Selecting from crystals that contain calcium by elastic constant C13

This search covers 13 crystals that contain calcium. We seek an elastic constant C13 of 18.5 GPa within 2.0 GPa. Each candidate is calculated in turn with PET-OMAD-S in UPET. For each candidate, the mean nearest-neighbour distance is known from earlier calculations. The values are as follows.

| candidate | structure | mean nearest-neighbour distance (Å) |
|---|---|---|
| CaCd2Sb2 | P-3m1 | 2.9261 |
| CaMoO4 | I4_1/a | 1.8875 |
| CaAl2Ga2 | P-3m1 | 2.6759 |
| CaSc2Si2 | P4mm | 2.6740 |
| Ca4Bi2O | I4/mmm | 2.6845 |
| CaSiBN | P4/nmm | 1.8491 |
| CaPdTe | I4_1md | 2.7978 |
| CaMg2AsN | P4/mmm | 2.3396 |
| Ca6AsPCl6 | P4/mmm | 2.8134 |
| Ca6Bi3Br2Cl | P31m | 2.9403 |
| CaAl2Te4 | P-42m | 2.6943 |
| CaCd2BiAs | P3m1 | 2.8579 |
| CaNi2Si2 | I4/mmm | 2.4361 |

Among crystals that contain calcium, those with a larger mean nearest-neighbour distance mostly have a lower elastic constant C13, according to earlier results. The search uses this trend.

The first candidate is Ca4Bi2O. Its elastic constant C13 comes out at 22.7 GPa. Too high, so a crystal with a larger mean nearest-neighbour distance is tried: CaPdTe, at 2.7978 Å, which gives 55.7 GPa. Against expectation, CaPdTe moved the result away from the target. Mean nearest-neighbour distance is only part of the picture. The search continues. Since the value is too high, we try CaCd2Sb2. Its mean nearest-neighbour distance of 2.9261 Å is larger. The result is 24.1 GPa. Since the value is too high, we try Ca6Bi3Br2Cl. Its mean nearest-neighbour distance of 2.9403 Å is larger. The result is 18.9 GPa. This is the crystal sought. In total, four runs were made.